# Which biaxial strain in the (001) plane gives HfTi4C2N3 (Imm2) the wanted in-plane stress

We searched for the biaxial strain in the (001) plane that gave HfTi4C2N3 (Imm2) an in-plane stress of 5.503 GPa, within 1.000 GPa. The calculations used PET-OMat-S in UPET 0.3.1. The answer had to come from runs at -2, -1, +1 and +2 %. Those were the only settings allowed.

First we tried +2 %. That gave 10.508 GPa. The current value was too high. The next step followed from the fact that more stretching needs more tensile stress. We chose -1 %. It gave -5.713 GPa. The linear estimate from the last two runs was about +1.1 %. The nearest setting we could use was +1 %. There the value was 5.475 GPa. The target was 5.503 GPa, and this result fell within the tolerance. The search ended.